The biaxial strain in the (001) plane at which Ir2SiGe (P2_1) has a volume per atom of 13.88 Å³ (tolerance 0.02 Å³) is determined from a series of PET-MAD-S 1.6 calculations with UPET. Calculations are available only at -1.5, -0.75, 0, +0.75 and +1.5 %.

Run 1: 0 %, result 14.03 Å³.

It is known that stretching a crystal usually gives it more volume. As the value so far is too high, the search continued with -0.75 %. The result was 13.95 Å³.

By a linear estimate from the two latest runs, the target lies at about -1.41 %. The run is made at -1.5 %, the nearest possible setting, and gives 13.87 Å³.

This is within the tolerance of the target, and the search ends.